**A search among crystals of space group P-4c2 for a given lattice parameter a**

The question is which of 10 crystals of space group P-4c2 has a lattice parameter a of 5.6051 Å, within 0.0400 Å. The lattice parameter a is calculated with PBEsol in VASP 6.6.1, one candidate at a time.

The mean atomic mass of each candidate is already known and is listed below.

| candidate | mean atomic mass (u) |
|---|---|
| Ga3Co2 | 65.41 |
| Co2Pb3 | 147.89 |
| Os2Si3 | 92.94 |
| Ru2Sn3 | 111.65 |
| Ru2Ge3 | 84.01 |
| Co2Si3 | 40.42 |
| Ru2Si3 | 57.28 |
| Fe2Si3 | 39.19 |
| Ru2Pb3 | 164.75 |
| Co2Sn3 | 94.80 |

Earlier results for crystals of space group P-4c2 show that those with a higher mean atomic mass mostly have a larger lattice parameter a. The choice of candidate follows this rule.

For Ru2Si3, the first candidate, the lattice parameter a comes out as 5.5505 Å. This result is too low, so a crystal with a higher mean atomic mass is taken next: Ga3Co2, with a mean atomic mass of 65.41 u. It gives 5.6305 Å. With this value inside the tolerance, the search is complete after two runs.